The question is which of 12 crystals of space group Amm2 reaches a formation energy of -2.3415 eV/atom, within 0.1000 eV/atom. We answer it by calculating one candidate after the other with r2SCAN in the unnamed plane-wave code. The mean nearest-neighbour distance of each candidate is known from earlier calculations and is listed below.

```
candidate   mean nearest-neighbour distance (Å)
Mg2ZnHgO4                                  1.99
NbAlPb2O6                                  2.04
TiTa2N3                                    2.19
Zn3CdSeS3                                  2.39
Mg5Zn3                                     2.90
RbLuTi2O6                                  1.99
TiNb5AlRu7                                 2.65
LiHf2FeO6                                  1.94
NaHf2FeO6                                  2.01
Ag5RhMo2                                   2.69
KHf2FeO6                                   2.07
VW2CN2                                     2.14
```

To choose the next candidate, we use a trend seen in earlier results for crystals of space group Amm2: where the mean nearest-neighbour distance is larger, the formation energy is mostly higher as well.

Our first candidate, RbLuTi2O6, has a formation energy of -3.1952 eV/atom. We fall short of the target, so the next candidate is VW2CN2, with a larger mean nearest-neighbour distance of 2.14 Å. Its result is -0.4961 eV/atom. The last two results, joined by a straight line, reach the target at a mean nearest-neighbour distance of roughly 2.04 Å. NbAlPb2O6, with 2.04 Å, is the nearest candidate left, and its result is -2.3280 eV/atom. This value is within the tolerance, so this crystal is the one we wanted.